## Finding the strain along [100] under uniaxial stress at which TiTaNb2Si4 (Pmm2) reaches a target transverse strain

The aim of this numerical experiment is to find the strain along [100] under uniaxial stress at which the transverse strain of TiTaNb2Si4 (Pmm2) reaches 1.00 %, within 0.10 %, using PBEsol calculations in VASP. The setup permits computations at -2, -1, +1 and +2 %, and no further settings are included in the series.

The first run, at +2 %, gives −1.08 %. As the current result is too low and a crystal that is stretched in one direction usually shrinks across it, the search continues on the side this indicates, with +1 %. That run gives −0.48 %.

Fitting a straight line to the last two results suggests a setting of about −1.5 %. The run at −1 %, which is closest to this estimate, gives 0.52 %. The linear estimate from the last two runs places the target at roughly −2.0 %, so the next run is made at −2 %, the nearest setting available. It gives 1.03 %. With this value inside the tolerance, the search is complete after four runs.